The aim here is to find the biaxial strain in the (001) plane at which BaZrO3 (cubic perovskite) has a density of 6.442 g/cm³, give or take 0.010 g/cm³, using calculations with LDA in VASP. The choice is limited, as the calculations can be carried out only at -1.5, -0.75, 0, +0.75 and +1.5 %.

The first run, at 0 %, gives 6.375 g/cm³. At this point the value is too low. It is well established that stretching a crystal usually lowers its density, so −0.75 % is the sensible next step. It gives 6.446 g/cm³. This falls within the tolerance of the target, and the search ends after two runs.